The question here is at which biaxial strain in the (001) plane the strain normal to the plane of Cu2WS4 (P-42m) reaches 1.799 %, within 0.200 %. We answer it with PBE+D3(BJ) calculations in the unnamed code. The available settings are limited to -3, -1.5, +1.5 and +3 %.

The first run, at -1.5 %, gives 0.898 %.

Our current value is too low, and a crystal that is stretched in a plane usually gets thinner across it. The search therefore moves to -3 %, which gives 1.823 %.

This is close enough to the target, and no further runs are needed.

An interpolation between the runs puts exactly 1.799 % at about -2.96 %.